For KTiCuN2 (P-4m2), find the biaxial strain in the (001) plane at which the band gap comes to 1.12 eV within 0.01 eV. Each run is a calculation with PBEsol in GPAW. The setting must be one of -0.5, 0, +0.5 and +1 %, as no other runs are possible.

Starting at 0 %, the result is 1.05 eV.

That is too low, and one run alone does not show which way to go, so a second run is made at +1 %. It gives 0.92 eV.

By a linear estimate from the last two runs, the target lies near −0.54 %. The closest setting available, −0.5 %, gives 1.12 eV.

Since this lies within the tolerance of the target value, no further runs are needed.